The aim is the biaxial strain in the (0001) plane at which Si4SnC5 (R3m) has a density of 4.21 g/cm³, within 0.01 g/cm³. Runs with GFN1-xTB in tblite are used to find it. The available settings are limited to -1, -0.5, 0, +0.5 and +1 %.

Starting at 0 % gives a value of 4.15 g/cm³. So far the value was too low. The next setting, -0.5 %, lies on the side indicated by the fact that stretching a crystal usually lowers its density. Its result was 4.18 g/cm³.

A linear estimate points to roughly -1.00 %, so the next run is at the nearest setting, -1 %. It gives 4.21 g/cm³. This is within the tolerance. The search ends after three runs.